The objective is to find, among 14 crystals that contain aluminium, a crystal whose minimum direct gap is 5.5 eV within 0.1 eV. Each candidate is calculated separately with PBE in SIESTA 5.4.2. All crystal structures had been relaxed with PBEsol before the present calculations were made.

For all candidates, the mean atomic mass is available in advance, as given in the following table.

```json
[
  {"candidate": "LaAlO3", "structure": "R3", "mean atomic mass (u)": 43},
  {"candidate": "ScAlO3", "structure": "R3c", "mean atomic mass (u)": 24},
  {"candidate": "AlGa5P6", "structure": "Cm", "mean atomic mass (u)": 47},
  {"candidate": "Al4GaSb4P", "structure": "R3m", "mean atomic mass (u)": 70},
  {"candidate": "Sc3AlGa2N6", "structure": "Cm", "mean atomic mass (u)": 32},
  {"candidate": "BaZrAl2O6", "structure": "R32", "mean atomic mass (u)": 38},
  {"candidate": "Al2O3", "structure": "Pbcn", "mean atomic mass (u)": 20},
  {"candidate": "La2ScAlO6", "structure": "Fm-3m", "mean atomic mass (u)": 45},
  {"candidate": "NbAlO4", "structure": "P2_1/c", "mean atomic mass (u)": 31},
  {"candidate": "ScAl2InO6", "structure": "P-3m1", "mean atomic mass (u)": 31},
  {"candidate": "YAlInN3", "structure": "C2/m", "mean atomic mass (u)": 45},
  {"candidate": "Y3Al5N8", "structure": "Cm", "mean atomic mass (u)": 32},
  {"candidate": "NbAlO4", "structure": "P2_1", "mean atomic mass (u)": 31},
  {"candidate": "Sc2AlInN4", "structure": "R-3m", "mean atomic mass (u)": 36}
]
```

For crystals that contain aluminium, earlier results indicate that the minimum direct gap is mostly smaller where the mean atomic mass is higher. This trend is used to select the next candidate.

Starting with NbAlO4 (P2_1), the calculation yields a minimum direct gap of 2.7 eV. The result lies below the target, so Al2O3 is taken next because of its lower mean atomic mass of 20 u. It gives 5.5 eV. This crystal meets the target of 5.5 eV within the tolerance and is the one sought.